**Strain along [001] under uniaxial stress and the volume per atom of OsI2F2 (Cmmm)**

Question: at which strain along [001] under uniaxial stress does the volume per atom of OsI2F2 (Cmmm) reach 23.88 Å³, within 0.02 Å³? Answered by calculations with PBE+D3(BJ) in GPAW 26.7.0. The admissible settings are -0.8, 0, +0.8 and +1.6 %, and no others.

Run 1 (+1.6 %): 24.16 Å³. Result so far: too high. Known relation: stretching a crystal usually gives it more volume. Next setting accordingly: 0 %. Value: 23.93 Å³. The last step went the right way but not far enough, so −0.8 %, further on, is next. It gives 23.81 Å³. No setting meets the target. The neighbouring settings −0.8 % and 0 % give results on either side of 23.88 Å³, but neither lies within the tolerance. The closer is 0 %, with 23.93 Å³. Linear interpolation between the two results reaches the target at about −0.33 %.